Using PBEsol in GPAW 26.7.0, runs on SiGeSn2O8 (Pm) are made at several values of biaxial strain in the (001) plane until the minimum direct gap comes to 1.48 eV, within 0.02 eV. Only the settings -1.5, -0.75, 0, +0.75 and +1.5 % were available for the calculations.

The first run, at -1.5 %, gave 1.69 eV. Because the first run was made at the extreme setting and its result was too high, the search can proceed in one direction only. The run at 0 % followed and gave 1.49 eV. This result falls within the accepted tolerance around the target of 1.48 eV. No further setting was tested.